We search 14 crystals of space group R3m for one whose effective electron mass equals 0.71 mₑ within 0.02 mₑ. Each candidate in turn gets a calculation with PBEsol in the unnamed code.

Earlier calculations give the band gap of each candidate, as the following table lists.

```
candidate	band gap (eV)
Mg4CdS5	2.22
Mg2Zn2TeSe3	0.44
Mg2Cd2TeSe3	0.78
ScInN2	1.28
Al4SbAs2P	0.39
AgSbS2	0.37
AlGa4N5	2.00
RbLuAsI	1.93
Sn4Se3S5	0.50
KNaNb2O6	2.22
MgAl4As4Se	1.30
Na3TaSe3S	2.79
Zn3HgSeS3	0.98
Tl3SbSe3	0.83
```

Among crystals of space group R3m, a larger band gap mostly goes with a larger effective electron mass, as earlier results show. The search uses this to choose its candidates.

1. We begin with MgAl4As4Se and obtain 0.34 mₑ.
2. The value falls short, so the search moves to a larger band gap. RbLuAsI, at 1.93 eV, returns 0.70 mₑ.

That matches the target of 0.71 mₑ, and the search stops after two runs.